**Tuning the band gap of Al2Ga3BN6 (Cm) by pressure**

We want the pressure that brings the band gap of Al2Ga3BN6 (Cm) to 2.986 eV, give or take 0.009 eV. Calculations with PBEsol, run in Quantum ESPRESSO 7.5, are used to find it. The set-up allows 0, 2, 4 and 6 GPa only, so any answer has to come from one of these.

A first calculation at 6 GPa comes out at 3.165 eV. As the opening run used the end-most setting and the result was too high, the search can only go one way from here. 2 GPa gave 3.045 eV. On a straight line through the last two results, the target would lie at about 0.0 GPa. The nearest setting to hand is 0 GPa. It gives 2.981 eV. This meets the target of 2.986 eV to within the tolerance, and the search ends.